Tuning the mean nearest-neighbour distance of GaNiS2Br2 (single layer) through the share of Br replaced by Cl

For GaNiS2Br2 (single layer), the goal is a mean nearest-neighbour distance of 2.3521 Å within 0.0030 Å, and PET-OMat-S calculations in UPET 0.3.1 are used to find the share of Br replaced by Cl that achieves it. Because the runs could be performed only at 0, 25, 50, 75 and 100 %, the search for the wanted value is restricted to these settings.

Starting at 75 %, the calculation returns 2.3387 Å.

Since the value is too low and one point gives no direction, we try 50 % next, which yields 2.3533 Å.

This meets the target of 2.3521 Å within the tolerance, and the search stops.